Picking one of the crystals that contain germanium by its density

Question: which of these 12 crystals that contain germanium reaches a density of 6.5 g/cm³, within 0.1 g/cm³? We answer it with MACE-MPA-0+D3(BJ) in MACE, one candidate per run.

The table below lists the known mean atomic mass of each candidate.

```
candidate          mean atomic mass (u)
Ge3N4 (Fd-3m)                     39.13
CaGeO3 (R-3)                      32.14
ZrGeO4 (Pmn2_1)                   37.98
ZrHfSiGeO8 (I-4)                  41.54
Hf2SiGeO8 (I-4m2)                 48.81
Al2GeO5 (Pnma)                    25.82
Si2GeO6 (C2)                      24.98
Si3GeO8 (C2)                      23.74
HfSi2GeO8 (P2/m)                  36.27
MgGeO3 (P4mm)                     28.99
Si2GeSnO8 (Pmmm)                  31.29
HfIn2GeO7 (Cm)                    53.89
```

We use a trend from earlier results. In crystals that contain germanium, a higher mean atomic mass usually comes with a higher density.

For Al2GeO5, the first candidate, the density is 3.8 g/cm³.

This falls short. We try Ge3N4, with a higher mean atomic mass of 39.13 u. It gives 6.5 g/cm³.

This is the crystal we were looking for.